At which pressure does the maximum zone-centre phonon frequency without LO shift of Al2GaInN4 (P-42m) reach 696.6 cm⁻¹, within 1.0 cm⁻¹? Calculations with MACE-MPA-0+D3(BJ) in MACE can answer this. Runs were possible at a fixed set of settings only. These were 0, 2.5, 5 and 7.5 GPa.

A first calculation at 7.5 GPa gives 715.3 cm⁻¹. The first run sat at one end of the range of settings, and its value was too high. That leaves only settings on one side. The next run uses 2.5 GPa. It gives 696.0 cm⁻¹. That is within the tolerance, and the search ends. Exactly 696.6 cm⁻¹ would lie near 2.66 GPa, if we interpolate between the runs.